Using r2SCAN in the unnamed plane-wave code, the minimum direct gap of YSc4GaN6 (Cmmm) is calculated at several values of the biaxial strain in the (010) plane until it comes to 0.800 eV, within 0.006 eV. The calculations are limited to -1.6, -0.8, 0, +0.8 and +1.6 %, and no other settings are possible.

The first run, at 0 %, gives 0.769 eV. The result lies below the target. To find the direction, a second point is calculated at -0.8 %. It gives 0.730 eV. A straight line through the last two runs reaches the target at about +0.64 %. The nearest available setting is +0.8 %, which gives 0.796 eV. Since this lies within the tolerance, the setting is accepted and the search ends.